### Screening films that contain aluminium by surface energy

Question: which of the 15 films that contain aluminium reaches a surface energy of 1.30 J/m², within 0.03 J/m²? It is answered by calculating one candidate at a time with EAM in LAMMPS. Earlier calculations give the following values of mean nearest-neighbour distance for the candidates.

| candidate | crystal structure | film | mean nearest-neighbour distance (Å) |
|---|---|---|---|
| AlNi(11-20) | R-3m | 5.5 Å | 2.4730 |
| Al2Cu(10-10) | P-3m1 | 7.4 Å | 2.6315 |
| Al4Ni3(001) | C2/m | 9.1 Å | 2.3914 |
| TiAlCu2(110) | P4mm | 10.3 Å | 2.5776 |
| Al2CuAg(110) | P4mm | 9.9 Å | 2.7050 |
| AlMo3(010) | Immm | 6.6 Å | 2.7209 |
| TiAl2CoPt2(010) | Amm2 | 7.8 Å | 2.6465 |
| AlNiCu(11-20) | P3m1 | 5.4 Å | 2.5025 |
| TaAl3(100) | I4/mmm | 5.8 Å | 2.7397 |
| Al4Ag3(100) | C2/m | 17.2 Å | 2.8265 |
| Al3Ni2(10-10) | P-3m1 | 10.5 Å | 2.4169 |
| Al3Cu4(11-20) | R-3m | 6.7 Å | 2.5385 |
| AlCuAg2(11-20) | P3m1 | 7.1 Å | 2.6628 |
| Al2NiCuPt(11-20) | P3m1 | 4.1 Å | 2.5437 |
| Al6Ni(11-20) | R-3m | 7.1 Å | 2.6838 |

Guide for the choice: in earlier results for films that contain aluminium, the surface energy is mostly lower where the mean nearest-neighbour distance is larger. Starting with TaAl3(100), the result is 1.06 J/m². The result lies below the target, so Al2Cu(10-10), whose mean nearest-neighbour distance is smaller at 2.6315 Å, is tried. It gives 1.28 J/m². Since this result meets the target within the tolerance, this crystal is the answer.